**Finding a target formation energy among crystals that contain titanium**

Which of 15 crystals that contain titanium has a formation energy of -2.741 eV/atom, within 0.100 eV/atom? To find out, the formation energy is calculated for one candidate at a time with PBEsol in VASP 6.6.1.

Earlier calculations give the volume per atom of each candidate, and these values are listed in the table below.

```json
[
  {"candidate": "Ti2PtRh", "structure": "P4/mmm", "volume per atom (Å³)": 14.93},
  {"candidate": "Mg2ZrTiO6", "structure": "Pmm2", "volume per atom (Å³)": 13.17},
  {"candidate": "Zr3TiSi4", "structure": "Pm", "volume per atom (Å³)": 16.66},
  {"candidate": "Ti3V2N5", "structure": "R-3m", "volume per atom (Å³)": 8.95},
  {"candidate": "Ti2CdNiO6", "structure": "R3", "volume per atom (Å³)": 10.70},
  {"candidate": "LiTi2BiO6", "structure": "R3", "volume per atom (Å³)": 11.29},
  {"candidate": "Ti3TaZn2Si2", "structure": "Cmcm", "volume per atom (Å³)": 14.62},
  {"candidate": "Ti2TaVO8", "structure": "Cmm2", "volume per atom (Å³)": 10.61},
  {"candidate": "YTiSn", "structure": "P4/nmm", "volume per atom (Å³)": 23.26},
  {"candidate": "La2TiNiO6", "structure": "Fm-3m", "volume per atom (Å³)": 11.61},
  {"candidate": "HfTiAsC", "structure": "P4/mmm", "volume per atom (Å³)": 15.02},
  {"candidate": "NaLiTi4O8", "structure": "F-43m", "volume per atom (Å³)": 10.96},
  {"candidate": "TiTaCu", "structure": "P4/nmm", "volume per atom (Å³)": 15.15},
  {"candidate": "TiAlN2", "structure": "P-4m2", "volume per atom (Å³)": 11.26},
  {"candidate": "LiTiO2", "structure": "P4/mmm", "volume per atom (Å³)": 8.47}
]
```

Since earlier results for crystals that contain titanium show that a larger volume per atom mostly goes with a higher formation energy, the volume per atom of each candidate serves as a guide in choosing which one to try. Our first calculation is for Ti3V2N5, and it returns a formation energy of -1.655 eV/atom. Because the last value is too high, the next candidate should have a smaller volume per atom. LiTiO2, at 8.47 Å³, is chosen and yields -2.742 eV/atom. This is within the tolerance around the target of -2.741 eV/atom, so the crystal sought has been found.